# Finding a target minimum direct gap among crystals of space group I-4m2

Among 9 crystals of space group I-4m2, we look for a minimum direct gap of 0.89 eV, within 0.05 eV. Calculations with HSE06 in the unnamed plane-wave code test the candidates one after another. Before these calculations, the crystal structures had been relaxed with another method, r2SCAN. The mean atomic mass of each candidate is already known:

```
candidate   mean atomic mass (u)
Al2In3P5                      55
Ga2CuPSe2                     65
Al2In3As5                     77
Ga2AgAsSe2                    80
Zr2SiGeO8                     34
GaIn4Sb5                     114
Al2In3Sb5                    101
In2CuPSe2                     80
Al2In3N5                      47
```

We can use a trend here. Earlier results for crystals of space group I-4m2 show that the minimum direct gap is mostly smaller where the mean atomic mass is higher. This points to the next candidate.

We start with Al2In3As5. The result is 1.17 eV. Above target, so the search turns to a higher mean atomic mass. Ga2AgAsSe2 has 80 u and gives 0.89 eV. This is within the tolerance. It is the crystal we were looking for.